# In-plane stress of LiC6 (P6/mmm) as a function of biaxial strain in the (0001) plane

The task for LiC6 (P6/mmm) is to find the biaxial strain in the (0001) plane that brings its in-plane stress to -34.713 GPa, within 3.000 GPa, using PET-OMAD-S calculations in UPET 0.3.1. Available settings for the runs: -3, -1.5, +1.5 and +3 %, and no others.

A first run is made at -1.5 % and gives -16.950 GPa. With the value too high and the fact that more stretching needs more tensile stress, -3 % is the next setting to run. It yields -36.512 GPa. Close enough to -34.713 GPa. Done after two runs. Between the runs, interpolation places the exact target of -34.713 GPa at about -2.86 %.